The search covers 13 crystals of three elements. Sought: a bulk modulus of 47.0 GPa within 4.0 GPa, calculated with MACE-MPA-0 in MACE, one candidate per run.

Known mean nearest-neighbour distance per candidate, taken from previous calculations:

```
candidate  structure  mean nearest-neighbour distance (Å)
GaInSb2       P4/mmm                                 2.98
Ge2SeS          R-3m                                 2.76
Zn2Al3In        Fmm2                                 2.68
Al7Co4Cu3       P3m1                                 2.46
Rb2PtBr6       Fm-3m                                 2.81
Zn2CrTe3        Imm2                                 2.69
AlGa4P5          I-4                                 2.38
Ru2SiPb         P2_1                                 2.49
PdPtSi2       P2_1/m                                 2.44
CdCoAs        P4/nmm                                 2.54
Nb2AlGa5        Cmmm                                 2.67
MgZn6O7         Imm2                                 2.00
CdCo7O8         P3m1                                 2.01
```

Earlier results for crystals of three elements show that a larger mean nearest-neighbour distance mostly goes with a lower bulk modulus. This guides the choice of the next candidate. First candidate: Ru2SiPb, with a bulk modulus of 144.7 GPa. The result is too high. The next candidate is GaInSb2, with a larger mean nearest-neighbour distance of 2.98 Å. It gives 48.2 GPa. That matches the target within tolerance. The search ends with this crystal.